In this example, the strain along [100] under uniaxial stress is sought at which the uniaxial stress of ZrTiSi2 (Pmn2_1) reaches -5.4 GPa, within 0.5 GPa. The question is answered by calculations with PET-OMat-S in UPET. The choice of settings is limited, since a run can be set up only at -3, -1.5, +1.5 and +3 %.

First, the calculation is run at +1.5 %, giving 2.4 GPa. A value that is too high has been obtained. As more stretching needs more tensile stress, the next run is made at -1.5 %. This run yields -2.4 GPa. From the last two runs, a straight line gives about -3.4 % for the target. The closest available setting, -3 %, is chosen, and -5.1 GPa is found. The result is close enough to the target, -5.4 GPa, and no further runs are needed. In total, three runs were made.